**What pressure gives Lu4PdGe8 (Pmm2) the lattice parameter b we want?**

The question here is which pressure brings the lattice parameter b of Lu4PdGe8 (Pmm2) to 3.8349 Å, within 0.0050 Å. We answer it with LDA calculations in VASP. Only 0, 2.5, 5 and 10 GPa are available as settings for the runs.

We start at 0 GPa and get 3.9372 Å. With the current value too high, we can use a simple physical fact. Pressure usually shortens the lattice parameters. Following this, the search moves to 5 GPa and obtains 3.8790 Å. Drawing a straight line through the last two results puts the target near 8.8 GPa. We take 10 GPa, the closest setting on offer, and get 3.8323 Å. With this result inside the tolerance, the search is complete after three runs.

The table below lists every run described above, in the order in which they were made.

```
pressure (GPa)   b (Å)
0               3.9372
5               3.8790
10              3.8323
```